Which biaxial strain in the (0001) plane brings the minimum direct gap of GaBSbAs (R3m) to 0.53 eV, within 0.01 eV, can be answered with PBEsol calculations in Quantum ESPRESSO 7.5, and that is what was done here. The choice is restricted to 0, +0.8, +1.6 and +2.4 %, since those are the only settings at which runs can be made.

At 0 %, the first result is 0.79 eV.
The first run used the setting at the very end of the range, and its result was too high, so the search continued with the settings on the only side left, beginning with +0.8 %. It gave 0.71 eV.
Following a linear estimate based on the last two runs, the target lies near +2.60 %. The nearest available choice, +2.4 %, gives 0.53 eV.
That falls within the tolerance, so no further runs are needed.